Among 13 crystals of three elements, a crystal is sought with a band gap of 3.937 eV, within a tolerance of 0.200 eV. The band gap of each candidate is calculated in turn with PBE, using Quantum ESPRESSO. Known values of the mean atomic mass for all candidates are collected in the table below.

| candidate | structure | mean atomic mass (u) |
|---|---|---|
| Ga2InN3 | I4/mmm | 49.38 |
| LaIn2N3 | P-3m1 | 68.43 |
| Ca2SiO4 | I4/mmm | 24.61 |
| Zn2InN | Cmcm | 64.90 |
| Al4AgPd | P4/mmm | 53.70 |
| Ga2SiO5 | Pnma | 30.94 |
| Al5BN6 | P3m1 | 19.15 |
| Ni2PdPt | Pmm2 | 104.72 |
| K2ReCl6 | Fm-3m | 53.01 |
| SiPbC2 | I-42d | 64.83 |
| ZnHgSe2 | P3m1 | 105.98 |
| LaSn2Pb | P4/mmm | 145.88 |
| CsGeI3 | P4/mbm | 117.25 |

Previous results for crystals of three elements indicate that the band gap is mostly smaller where the mean atomic mass is higher. This relation informs the selection.

The first calculation, for LaIn2N3, gives a band gap of 0.228 eV.

This result is too low, so a crystal with a lower mean atomic mass is taken next: Al5BN6, with a mean atomic mass of 19.15 u. It gives 4.022 eV.

This identifies the crystal sought, and the search concludes after two runs.